Crystals that contain oxygen: selection by effective electron mass

Among 12 crystals that contain oxygen, a crystal is sought whose effective electron mass equals 0.329 mₑ, within 0.020 mₑ. Each candidate is calculated in turn with LDA in SIESTA 5.4.2.

For each candidate, the minimum direct gap is known from earlier calculations and is given here.

```
candidate                  minimum direct gap (eV)
MgZnGe2O6 (R3)                               3.132
Mg4SiSnO8 (F-43m)                            3.209
Zr2TiGeO8 (Cm)                               3.478
Zr2SiGeO8 (P-4m2)                            4.985
CdGeO3 (R-3c)                                1.129
HfGeO4 (Cmmm)                                1.409
LiMgBO3 (C2/c)                               4.904
MgBeO2 (P3m1)                                4.654
BaSiO3 (cubic perovskite)                    1.786
Li2TaNbO6 (P4/mmm)                           1.929
Mg3HgO4 (Cm)                                 0.678
MgGe2SnO4 (I4mm)                             1.399
```

For crystals that contain oxygen, earlier results indicate that the effective electron mass is mostly larger where the minimum direct gap is larger. This trend guides the choice.

1. Calculation begins with MgZnGe2O6, which gives 0.282 mₑ.
2. Because the last result is too low, Mg4SiSnO8 is chosen next for its larger minimum direct gap, 3.209 eV. It yields 0.330 mₑ.

With this value inside the tolerance, the search is complete after two runs.